### Finding the biaxial strain in the (110) plane that gives ZnGeP2 (I-42d) a set volume per atom

The aim is to find the biaxial strain in the (110) plane that gives ZnGeP2 (I-42d) a volume per atom of 19.459 Å³, to within 0.030 Å³. We run calculations with LDA in CP2K to find it. Only the following settings are possible for the runs: -1, -0.5, 0, +0.5 and +1 %.

At 0 %, the first run gives 19.179 Å³.

It is known that stretching a crystal usually gives it more volume. The current value is too low, so the next setting was +1 %. This run gave 19.463 Å³.

This is within the tolerance, and the search is finished.

Between the runs, interpolation gives about +0.986 % for exactly 19.459 Å³.